Target ionisation energy for C (diamond) and the thickness of a hydrogen-capped film with (111) faces that yields it

The ionisation energy of C (diamond) depends on the thickness of a hydrogen-capped film with (111) faces. Which thickness of a hydrogen-capped film with (111) faces gives 3.70 eV, within 0.02 eV? MS2 calculations in GPAW are used to find out. The crystal structures come from an earlier relaxation with PBE. Runs are available only at 6.2, 10.3, 14.4 and 18.6 Å.

The search starts at 10.3 Å. The result is 3.84 eV. This is above the target. To find the direction, a second run is made at 14.4 Å. It gives 3.74 eV. That step was too small. The next run goes further, to 18.6 Å. It gives 3.69 eV. This meets the target of 3.70 eV. No further runs.